Picking a crystal by its mean nearest-neighbour distance: a look at crystals of space group R-3m that contain bromine

We are looking for a crystal with a mean nearest-neighbour distance of 2.65 Å, within 0.02 Å, among 8 crystals of space group R-3m that contain bromine. The mean nearest-neighbour distance of each candidate is calculated with PET-OMat-S in UPET, one by one.

What we already know is the mean atomic mass of each crystal:

```
candidate    mean atomic mass (u)
NaAuBr2                      94.9
NaHgBr2                      95.8
Li4BrCl3                     26.8
Cs4NbBiBr12                  99.6
Ag2BrCl                      82.8
Fe2SbBr                      78.3
Ba2PBr                       96.4
Li2BrCl                      32.3
```

The choice is guided by a pattern seen earlier in crystals of space group R-3m that contain bromine. Those whose mean atomic mass is higher mostly have a larger mean nearest-neighbour distance.

NaAuBr2 goes first, and its mean nearest-neighbour distance comes out at 2.95 Å. The result is above the target, so we turn to a crystal with a lower mean atomic mass, namely Ag2BrCl (82.8 u), which gives 2.84 Å. The value lies above the target. A crystal with a lower mean atomic mass should help, so Fe2SbBr (78.3 u) is next, giving 2.64 Å. So this is the crystal we set out to find, and it took three runs to get there.